Which of the crystals that contain oxygen has the Debye temperature we want

Here we have 14 crystals that contain oxygen, and we want the one whose Debye temperature is 135.9 K, give or take 30.0 K. The Debye temperature of each candidate gets calculated with PBEsol in ABINIT 10.8.3, one after the other.

Earlier calculations have the volume per atom for all the candidates, listed below.

```
candidate         structure  volume per atom (Å³)
Cu2O                  Pn-3m                  12.5
SrSnO3     cubic perovskite                  13.4
Rb3AuO                Pm-3m                  32.7
PbTiO3     cubic perovskite                  12.0
HfPbO3     cubic perovskite                  13.9
NbGaO4                 P2/c                  10.6
Nb2PbO6               P-31m                  14.3
Li2O           antifluorite                   8.1
CdMoSiO6               P312                  11.1
NbAlO4                 P2/c                  10.0
Si3SnO8                Pmmm                   9.0
TiSiO4                F-43m                  20.5
MgGeO2                 R-3m                  11.3
Ta2PbO6               P-31m                  14.3
```

Earlier results for crystals that contain oxygen show that those with a larger volume per atom mostly have a lower Debye temperature, so we use that to choose.

Our first calculation is for SrSnO3, which comes to 536.6 K.

The result exceeds the target, and the search turns to a larger volume per atom. The choice is TiSiO4, at 20.5 Å³, which yields 457.9 K.

The value is too high. A crystal with a larger volume per atom is taken next, Rb3AuO (32.7 Å³), and gives 152.4 K.

Here we have it: this crystal is the one we wanted.